# Which strain along [110] under uniaxial stress brings InSb (zinc blende) to the wanted density

To find the strain along [110] under uniaxial stress at which the density of InSb (zinc blende) comes to 5.540 g/cm³ (within 0.004 g/cm³), I did a series of r2SCAN calculations with VASP 6.6.1. Only 0, +1.2, +2.4 and +3.6 % are available as settings for these runs.

The run at 0 % came first, with 5.570 g/cm³. With the current value too high, and given that stretching a crystal usually lowers its density, the sensible next step was +1.2 %. It produced 5.538 g/cm³. That was close enough, so the search ended after two runs.